Calculations with PBEsol in VASP 6.6.1 serve to establish the pressure at which Y2Ti2S2O5 (I4/mmm) attains a maximum zone-centre phonon frequency without LO shift of 929.1 cm⁻¹, within 4.0 cm⁻¹. The available runs are restricted to the settings 0, 4, 8 and 12 GPa.

The initial run is made at 0 GPa and gives 868.4 cm⁻¹. Because the initial run was made at the extreme setting and its value was too low, the search could continue in one direction only. At 8 GPa the value is 930.7 cm⁻¹. With this result the target of 929.1 cm⁻¹ is met within the tolerance, and the search ends. An interpolation between the runs gives about 7.79 GPa for exactly 929.1 cm⁻¹.